Out of 10 films that contain calcium, one with an ionisation energy of 2.77 eV is sought, within 0.10 eV. Each candidate is calculated in turn with PBE in Quantum ESPRESSO. The table below gives the band gap of every candidate, taken from earlier calculations.

| candidate | crystal structure | film | band gap (eV) |
|---|---|---|---|
| CaMgC4(010) | Cm | 5.5 Å | 2.5 |
| Ca2NF(11-20) | R-3m | 7.1 Å | 0.9 |
| Ca2TeSe(11-20) | R-3m | 8.7 Å | 1.9 |
| Ca4AsPI2(010) | C2/m | 8.7 Å | 1.4 |
| SrCa2Br2F4(110) | – | 10 Å, Br at the surface | 4.3 |
| Ca2NCl(11-20) | P-3m1 | 3.6 Å | 0.8 |
| Ca2Zn2SeS3(11-20) | P3m1 | 10.4 Å | 2.3 |
| Ba2CaMoO6(110) | Fm-3m | 9.0 Å | 1.9 |
| SrCa2H2F4(110) | – | 10 Å, H at the surface | 4.5 |
| CaLaAlO4(100) | I4mm | 9.3 Å | 2.7 |

In films that contain calcium, as earlier results show, the ionisation energy mostly rises with the band gap: a larger band gap goes with a higher ionisation energy. This guides the search.

The first calculation, for CaMgC4(010), gives 5.88 eV.

The result is above the target. A crystal with a smaller band gap is next, Ca2NCl(11-20) at 0.8 eV, and it gives 2.73 eV.

This is the crystal the search was aiming for.